## Reaching a wanted minimum direct gap in SrF2 (fluorite): a scan of the thickness of a film with (111) faces

The aim is to find the thickness of a film with (111) faces at which the minimum direct gap of SrF2 (fluorite) reaches 7.306 eV, within 0.004 eV. Calculations with r2SCAN in VASP are used to answer this. The choice is limited to 6.6, 9.9, 13.2 and 16.6 Å, because runs were possible only at these settings.

The search begins at 16.6 Å, and the result there is 7.321 eV.

With the first run at the limit of the range and its value too high, only the settings on the far side were left to try. 13.2 Å came next and gave 7.307 eV.

The result lies close enough to 7.306 eV to count as a match, and the search stopped here.